We want a crystal with a volume per atom of 34.3 Å³, give or take 1.0 Å³, from a set of 11 crystals that contain caesium. Each candidate gets its own PET-MAD-S 1.6+D3(BJ) calculation in UPET.

Already known for all candidates is the mean atomic mass, listed below.

| candidate | structure | mean atomic mass (u) |
|---|---|---|
| Cs3Bi | Fm-3m | 151.9 |
| Cs2AgBiCl6 | P4/mmm | 79.5 |
| Cs2InAgF6 | Fm-3m | 60.2 |
| CsI | rock salt | 129.9 |
| Cs2InAgBr6 | Fm-3m | 96.8 |
| CsMgF3 | cubic perovskite | 42.8 |
| CsRbSnCl6 | F-43m | 61.1 |
| Cs2GeH6 | Fm-3m | 38.3 |
| CsK2Sb | Heusler | 83.2 |
| Cs2NbW2SbO12 | C2/m | 57.8 |
| CsCdBr3 | P6_3/mmc | 97.0 |

Among crystals that contain caesium, a higher mean atomic mass has mostly gone with a larger volume per atom in earlier results. That guides the choice here.

The first candidate is Cs2NbW2SbO12. Its volume per atom comes out at 15.3 Å³. That is below the target. A crystal with a higher mean atomic mass should help, so CsCdBr3 (97.0 u) is next, giving 33.8 Å³. That fits the target of 34.3 Å³. The crystal is found after two runs.